## Tuning the mean nearest-neighbour distance of HfCoSi (half-Heusler) by thickness of a film with (110) faces

Target: a mean nearest-neighbour distance of 2.380 Å for HfCoSi (half-Heusler), within 0.005 Å. Parameter: thickness of a film with (110) faces. Method: PET-OMat-S in UPET 0.3.1. Permitted settings for the runs: 4.1, 6.1, 8.2 and 10.2 Å.

The first run, at 6.1 Å, gives 2.370 Å.

The result falls short of the target. A second run at 10.2 Å, needed to establish the direction, yields 2.412 Å.

Between 6.1 Å and 10.2 Å the result crosses the target, so 8.2 Å is chosen next, giving 2.382 Å.

This meets the target of 2.380 Å within the tolerance, and the search stops here.